**Identifying a crystal with a set formation energy among crystals of space group Cmc2_1**

Among 11 crystals of space group Cmc2_1, we search for one with a formation energy of -0.9767 eV/atom within 0.1000 eV/atom. Candidates are computed one by one using r2SCAN in VASP 6.6.1. Previously calculated values of the mean nearest-neighbour distance for all candidates are collected in the table that follows.

```
candidate,mean nearest-neighbour distance (Å)
LaTaO4,2.02
GeSnSe2,2.64
Na2S3,2.41
Na2GeS3,2.39
RbKS3,2.54
MgZnCd2O4,2.03
Li2SiO3,1.72
Ag2GeS3,2.31
In3As2P,2.59
TiSiO4,1.65
ZrTi3Si4,2.50
```

Among crystals of space group Cmc2_1, a larger mean nearest-neighbour distance has mostly gone with a higher formation energy in earlier results. The choice of candidates follows this trend.

First in line is ZrTi3Si4, with a formation energy of -0.8157 eV/atom. A smaller mean nearest-neighbour distance is needed, and Na2S3 (2.41 Å) is calculated next, returning -0.8223 eV/atom. Next is Na2GeS3, whose mean nearest-neighbour distance of 2.39 Å is smaller. Its result is -0.9901 eV/atom. This identifies the crystal sought, which concludes the search.